## Searching crystals of space group Cm for a target density

We search 11 crystals of space group Cm for a density of 3.3 g/cm³, within 0.3 g/cm³, calculating one candidate at a time with PBE in CP2K. The table below gives the known mean atomic mass of every candidate.

| candidate | mean atomic mass (u) |
|---|---|
| SrSiGe2S5 | 47 |
| AlGaIn4P6 | 62 |
| TaNb3Sb2As2 | 107 |
| Ni3Sn2Bi2 | 119 |
| Ga3B3AsN5 | 32 |
| AlBN2 | 16 |
| AlGaIn2Sb4 | 102 |
| Li4SiGeO6 | 19 |
| CaMg2CdS4 | 41 |
| Ta2Nb4C3 | 86 |
| Ge4SN4O | 39 |

The choice of candidate follows a pattern seen earlier for crystals of space group Cm. Where the mean atomic mass is higher, the density is mostly higher as well.

First comes AlGaIn2Sb4, whose density is 5.0 g/cm³.

The last value is too high. A lower mean atomic mass points to Ta2Nb4C3, at 86 u, which gives 10.0 g/cm³.

Contrary to the expectation from its mean atomic mass, Ta2Nb4C3 is further from the target. We continue with this in mind. Since the value exceeds the target, AlBN2 follows, with a lower mean atomic mass of 16 u. It yields 3.1 g/cm³.

Its value matches the target of 3.3 g/cm³ within the tolerance, so this is the crystal the search looked for.